Which strain along [001] under uniaxial stress brings the birefringence of C (diamond) to 0.08, within 0.01? Calculations with PBEsol, carried out in Quantum ESPRESSO, settle this. The available runs are limited to 0, +1.5, +3 and +4.5 %.

At 0 %, the calculation yields 0.00. The opening run sat at one end of the range of settings. Its value is too low. This leaves only the settings on one side. The search continues with +3 %, which yields 0.08. This value is close enough to the target of 0.08. No further run is needed.